The aim is to find, among 13 crystals that contain antimony, one with a Young's modulus of 46.3 GPa, within 8.0 GPa. Candidates are calculated one after another with PBE in VASP 6.6.1. The table below gives the volume per atom of every candidate, taken from earlier calculations.

```
candidate	structure	volume per atom (Å³)
Zr2Rh2BiSb	R3m	21.7
Ca6SbAsN2	Fm-3m	22.4
CoSb3	Im-3	23.6
Ga4SbAsP2	Cm	23.7
Ga2In2SbP3	Cmm2	25.8
B3SbP2	Imm2	13.7
Al6SbAs4P	Cm	24.1
CuSbSO	R3m	17.7
Al3Sb2As	P-4m2	27.9
TaSbO4	Cmmm	13.8
Ga5SbAs2P2	R3m	23.7
Li2TaSbO6	P4/m	11.5
BiSb	P2_1/m	34.8
```

Earlier results for crystals that contain antimony show that those with a larger volume per atom mostly have a lower Young's modulus. This guides the choice of the next candidate. First comes CoSb3, with a Young's modulus of 141.7 GPa. The value lies above the target, so the next candidate needs a larger volume per atom. BiSb, with 34.8 Å³, gives 43.7 GPa. That matches the target of 46.3 GPa, so this is the crystal sought. The search stops here.